The target is a mean nearest-neighbour distance of 3.2422 Å for KCl (rock salt), within 0.0080 Å, and the setting to be found is the share of Cl replaced by Br. All runs use PBEsol in the unnamed plane-wave code. Only the settings 0, 25, 50, 75 and 100 % can be used for the calculations.

The search begins at 50 %. The result is 3.2045 Å. The value is too low, and a single run does not indicate the direction. A second run at 100 % therefore follows, and it gives 3.2752 Å. From the last two runs, a linear estimate places the target near 77 %. The run at 75 %, the nearest available setting, gives 3.2415 Å. That result is close enough to 3.2422 Å, and the search stops.